The task is to find a crystal with a density of 10.65 g/cm³, within 0.30 g/cm³, among 12 crystals of space group P-6m2 that contain nitrogen. Each candidate is calculated separately with LDA in VASP 6.6.1.

We know the mean atomic mass of all candidates beforehand. It is given in the table.

| candidate | mean atomic mass (u) |
|---|---|
| NbCu2BrN2 | 55 |
| Zr3NbN4 | 53 |
| Nb3Cr2N5 | 45 |
| GaBN2 | 27 |
| Hf2Nb3N5 | 71 |
| HfVN2 | 64 |
| InAlN2 | 42 |
| W3MoN4 | 88 |
| HfTiCN | 63 |
| TaNb2N3 | 68 |
| ZrGeN2 | 48 |
| Al4B4AsP3N4 | 23 |

Earlier results for crystals of space group P-6m2 that contain nitrogen show that those with a higher mean atomic mass mostly have a higher density. This trend guides the choice of the next candidate.

1. We begin with Nb3Cr2N5, which gives 7.96 g/cm³.
2. The result falls short of the target. We therefore turn to HfTiCN, whose mean atomic mass of 63 u is higher. Its value is 9.92 g/cm³.
3. By a linear estimate from the last two results, the target corresponds to a mean atomic mass near 70 u. The closest remaining candidate is Hf2Nb3N5 (71 u), which yields 10.83 g/cm³.

With this result the target is met within the tolerance. This crystal is the answer, and the search took three runs.